Which shear strain between [11-20] and [0001] gives CaPd5 (P6/mmm) a mean nearest-neighbour distance of 2.7060 Å, within 0.0004 Å, is determined here by calculations with PBEsol in the unnamed code. Runs could be performed at 0, +0.75, +1.5 and +2.25 % and at no other settings.

The first run, at 0 %, gives 2.7090 Å. With the first run placed at the extreme end of the range and its result too high, the search could only move in one direction. +0.75 % was therefore tried next, giving 2.7063 Å. That result is within the tolerance, and no further runs were needed.